The question is which of 13 crystals of space group R32 has a mean nearest-neighbour distance of 2.2409 Å, within 0.0400 Å. The mean nearest-neighbour distance is calculated for one candidate at a time with PBE in VASP 6.6.1. For all candidates the mean atomic mass is available in advance. It is listed below.

```
candidate   mean atomic mass (u)
Ag3SI                      96.51
Li5Sb                      26.08
KBe2BCl2O3                 20.76
LaSc2AlO6                  35.18
LaYFe2O6                   43.55
LuSc2BiO6                  56.99
YGa3B4O12                  26.67
Sr3MgSi8                   42.65
CrCoO3                     31.79
SrSnBi2O6                  72.03
SrAl2PbO6                  44.48
Zr3Mo3Bi2                 122.44
SnPbO3                     74.78
```

Among crystals of space group R32, a higher mean atomic mass has mostly gone with a larger mean nearest-neighbour distance in earlier results, and the choice is made accordingly.

For Ag3SI, the first candidate, the calculation gives 2.6446 Å.

The value lies above the target. Choosing a lower mean atomic mass, the next candidate is SrSnBi2O6 at 72.03 u, giving 2.1484 Å.

The last two results, connected by a straight line, point to a mean atomic mass of about 76.59 u. The next candidate is therefore SnPbO3, whose mean atomic mass of 74.78 u is closest. Its result is 2.1867 Å.

The search ends without a match. Judging by the results so far and by the rule that guided the search, the wanted crystal should have a mean atomic mass between 74.78 u and 96.51 u, yet none of the untried candidates falls in that interval. The closest result was that of SnPbO3, at 2.1867 Å.